The question considered here is at which biaxial strain in the (001) plane the volume per atom of ZrTaNb2Si8 (C222) reaches 15.538 Å³, to within 0.040 Å³. It is answered by calculations with r2SCAN in VASP 6.6.1. The available settings are restricted to 0, +1.2, +2.4 and +3.6 %, and no intermediate values can be computed.

Starting at 0 %, one obtains 15.017 Å³.
The value obtained so far is too low. Since stretching a crystal usually gives it more volume, the next run is made at +2.4 %, which gives 15.560 Å³.
This result agrees with the target of 15.538 Å³ within the tolerance, and the search ends after two runs.